## Effect of strain along [010] under uniaxial stress on the effective hole mass of ZnSn5O6 (Pmm2), with a target value in view

The aim is to find the strain along [010] under uniaxial stress at which ZnSn5O6 (Pmm2) has an effective hole mass of 0.743 mₑ, to within 0.006 mₑ. I use GLLB-SC in GPAW. I used structures that had already been relaxed with r2SCAN+D3(BJ). I can run calculations only at the following settings: -2, -1, 0, +1 and +2 %.

The first run, at 0 %, gives 0.814 mₑ. That is too high, and one run does not show which way to go, so I try -2 %. It gives 0.740 mₑ.

It matches the target of 0.743 mₑ within the tolerance. Search complete. An interpolation between the runs places exactly 0.743 mₑ near -1.92 %.